Search over biaxial strain in the (001) plane for a set volume per atom in MnFeNiPt (Pmmm)

Target: a volume per atom of 12.11 Å³ for MnFeNiPt (Pmmm), within 0.03 Å³. The setting varied is biaxial strain in the (001) plane, and each run uses PET-OMat-S in UPET. The choice of setting is confined to -2.4, -1.2, 0, +1.2 and +2.4 %.

The search starts at +1.2 %, which gives 12.05 Å³.

The value so far is too low. Since stretching a crystal usually gives it more volume, the next setting is +2.4 %, which gives 12.18 Å³.

No setting meets the target. +1.2 % and +2.4 % are neighbours, and 12.11 Å³ lies between their results, but neither is within the tolerance. The closest is +1.2 %, at 12.05 Å³. A straight line between the two reaches 12.11 Å³ at about +1.8 %.